## Maximum zone-centre phonon frequency without LO shift search among crystals of space group R3

Candidates: 14 crystals of space group R3. Target maximum zone-centre phonon frequency without LO shift 343.2 cm⁻¹ ± 10.0 cm⁻¹. One calculation per candidate, SevenNet-l3i5, SevenNet.

Known values of volume per atom from previous calculations, per candidate:

| candidate | volume per atom (Å³) |
|---|---|
| GaIn2BiO6 | 13.32 |
| GaIn5N6 | 15.30 |
| Sc2RuBiO6 | 12.83 |
| GdGa3O6 | 11.21 |
| Ru4Si3Ge | 13.71 |
| ScAlO3 | 10.64 |
| CoNi2WO6 | 10.89 |
| ScGaBi2O6 | 13.19 |
| FeCo3Si4 | 10.91 |
| MgCuGeSnO6 | 10.91 |
| AlGa2InS6 | 19.46 |
| Ge3Sn3P8 | 22.11 |
| LaScAlBiO6 | 13.55 |
| Mg6Se5S | 26.30 |

The choice of candidates relies on earlier results for crystals of space group R3, in which a larger volume per atom has mostly come with a lower maximum zone-centre phonon frequency without LO shift. Began with ScGaBi2O6, which gives 637.4 cm⁻¹. Above target. The next candidate, Ge3Sn3P8, has a larger volume per atom of 22.11 Å³ and returns 322.6 cm⁻¹. To bring the result up, AlGa2InS6 is calculated next, with a smaller volume per atom of 19.46 Å³. It gives 342.6 cm⁻¹. Accepted as the crystal looked for. Total: three runs.